### Setting the mean nearest-neighbour distance of Y2NiRu3 (R-3m) by biaxial strain in the (11-20) plane

For Y2NiRu3 (R-3m), the biaxial strain in the (11-20) plane is varied until the mean nearest-neighbour distance equals 2.743 Å within 0.002 Å. Each run is a PBEsol calculation in GPAW. The accessible settings are limited to 0, +1, +2 and +3 %.

The search starts at +2 %, which gives 2.722 Å.

The result is below the target. A second run at 0 % is needed to see which way to go, and it gives 2.743 Å. This satisfies the tolerance, so no further runs are needed. Total: two runs.